Using Quantum ESPRESSO at the PBEsol level, we search for the biaxial strain in the (001) plane at which Si3N4 (I-43d) attains a mean nearest-neighbour distance of 1.762 Å, to within 0.001 Å. Runs are available exclusively at 0, +1, +2 and +3 %, and no intermediate settings were examined.

The search begins at 0 %, where the value is 1.748 Å. The present value is too low. Because stretching a crystal usually moves its atoms apart, the appropriate next setting is +1 %, and this yields 1.752 Å.

The last two runs, joined by a straight line, indicate a setting of about +3.5 %. The nearest available choice is +3 %, returning 1.762 Å. The target is reproduced within the tolerance, and the search terminates at this point.